Target: a film height of 11.141 Å for GeBi2Te4 (single layer), within 0.020 Å. Variable: biaxial strain in its plane. Method: PBE in VASP. Runs are available only at 0, +1, +2 and +3 %.

Starting at 0 %, the calculation gives 11.350 Å.

Run one sat at the edge of the available settings and came out too high. With one side left to search, +1 % is next. Result: 11.239 Å.

The last two runs, joined by a straight line, put the target near +1.9 %. The run at +2 %, the closest setting available, gives 11.139 Å.

The target is 11.141 Å, and this result is within tolerance. The search ends after three runs.